## Tuning the mean nearest-neighbour distance of SiGe (zinc blende) by share of Ge replaced by C

This memo reports a search for the share of Ge replaced by C at which SiGe (zinc blende) has a mean nearest-neighbour distance of 1.91 Å, to within 0.03 Å. All runs use MACE-MPA-0 in MACE 0.3.16. Runs are available only at 0, 25, 50, 75 and 100 %.

Starting at 75 % yields 2.00 Å.

Since the value is too high and the direction is not yet known, a second run was made at 25 %. It gives 2.15 Å.

The last step went the wrong way, so 100 %, on the other side, is next. It gives 1.90 Å.

The result meets the target (1.91 Å) within tolerance. Search complete.

For reference, interpolation gives about 97.5 % as the setting for exactly 1.91 Å.